The task is to find, among 13 crystals that contain niobium, a crystal with a formation energy of -1.15 eV/atom, within 0.10 eV/atom. We calculate the formation energy for one candidate after another, with PBEsol in Quantum ESPRESSO.

The following table gives the volume per atom for each candidate, as obtained in earlier calculations.

```
candidate,structure,volume per atom (Å³)
TaNbTe4Se4,P2,25.4
Ti2Nb2PdSi3,Pmmm,14.8
NbFe6Pb6,P6/mmm,17.8
Nb2MoO6,P4_2/mnm,11.4
ZrTi2NbSi4,Pmmm,15.3
Zr2Ti2NbN5,Immm,10.6
Nb5V2C3N4,Imm2,10.2
SrLiZrNbO6,F-43m,13.1
NbAlO4,I-4m2,11.4
Nb2Cu,P4/mmm,17.5
TaNb3VN5,R3m,10.1
TaNb3P2N2,Pm,13.2
Sr2ZrNbO6,I4/m,13.3
```

For crystals that contain niobium, earlier results suggest a simple trend: the volume per atom and the formation energy tend to rise together, so a larger volume per atom mostly means a higher formation energy. We let this trend guide the search.

Our starting candidate is Nb5V2C3N4. Its formation energy turns out to be -0.92 eV/atom.

This is too high, so we turn to a crystal with a smaller volume per atom: TaNb3VN5, whose volume per atom is 10.1 Å³. It gives -1.16 eV/atom.

With this, the target of -1.15 eV/atom is met, and the search among the crystals ends.